For Cu3Ir (Cmmm), I searched for the pressure that sets its Fermi velocity to 5.47 ×10⁵ m/s, within 0.01 ×10⁵ m/s, using r2SCAN in VASP 6.6.1. The settings available to me were limited to 0, 4, 8 and 12 GPa.

My first run, at 4 GPa, gives 5.43 ×10⁵ m/s. Too low, but a single run does not show which way the value moves. A second run at 12 GPa gives 5.50 ×10⁵ m/s.

By a straight line through the last two points, the target should lie around 8.6 GPa. At 8 GPa, the nearest setting, the result is 5.47 ×10⁵ m/s. That result lies within the tolerance, so three runs were all it took.